Band gap search among crystals of space group C2

The band gap of 12 crystals of space group C2 is calculated one by one with LDA (VASP) until one reaches 4.9 eV within 0.2 eV.

Candidates with their mean nearest-neighbour distance, as calculated before:

| candidate | mean nearest-neighbour distance (Å) |
|---|---|
| MgGe2SnO7 | 1.817 |
| CO2 | 1.376 |
| Si11Ge | 2.345 |
| YScSi2O7 | 1.720 |
| SnO2 | 1.937 |
| LaScTa2O8 | 1.965 |
| GeO2 | 1.760 |
| GeSnTe2S2 | 2.389 |
| Ta2Nb2Bi3As | 2.710 |
| TiO2 | 1.801 |
| SiO2 | 1.613 |
| V2ZnCdO7 | 1.776 |

Guide for the search: in earlier results for crystals of space group C2, band gap mostly falls as mean nearest-neighbour distance rises, a larger mean nearest-neighbour distance going with a smaller band gap. The first candidate, Si11Ge, gives 0.4 eV. Below target, so smaller mean nearest-neighbour distance next: SiO2, mean nearest-neighbour distance 1.613 Å, gives 5.7 eV. From the last two results, linearly, target at mean nearest-neighbour distance ≈ 1.723 Å. YScSi2O7 comes closest with 1.720 Å and gives 4.8 eV. Accepted as the crystal looked for. Total: three runs.